# Searching films with (11-20) faces for a chosen electron affinity

We have 10 films with (11-20) faces and want one with an electron affinity of 3.114 eV, give or take 0.070 eV. Each candidate gets its own LAK calculation in VASP 6.6.1. Before these calculations, PBEsol relaxes the crystal structures.

From earlier calculations, the band gap of each candidate is known. The values are as follows.

| candidate | crystal structure | film | band gap (eV) |
|---|---|---|---|
| In5SbAs4(11-20) | R3m | 8.7 Å | 1.254 |
| AlN(11-20) | wurtzite | 9.3 Å | 3.553 |
| GaIn4SbAs4(11-20) | R3m | 6.5 Å | 0.634 |
| YHSe(11-20) | P-6m2 | 9.5 Å | 2.129 |
| NaBiS2(11-20) | R-3m | 8.0 Å | 2.231 |
| ZnHg4Se5(11-20) | R3m | 8.5 Å | 1.113 |
| ZnCdSeS(11-20) | P3m1 | 8.1 Å | 2.681 |
| Al2SbP(11-20) | P3m1 | 8.2 Å | 1.661 |
| AlGaSbAs(11-20) | P3m1 | 8.3 Å | 1.357 |
| MgTe(11-20) | – | 9 Å, Te at the surface | 3.459 |

For films with (11-20) faces, earlier results link the two properties in opposite directions: where the band gap is larger, the electron affinity is mostly smaller. That pattern steers the search.

We begin with GaIn4SbAs4(11-20), which gives 4.410 eV. Too high. We turn to ZnCdSeS(11-20), whose band gap is larger at 2.681 eV, and obtain 3.665 eV. Since the value lies above the target, we choose MgTe(11-20) for its larger band gap, 3.459 eV. Its result is 2.755 eV. After three runs, the search ends without a match. The results so far and the rule that guides the search put the band gap of the wanted crystal between 2.681 eV and 3.459 eV, yet none of the untried candidates falls in that range. The closest result belongs to MgTe(11-20), at 2.755 eV.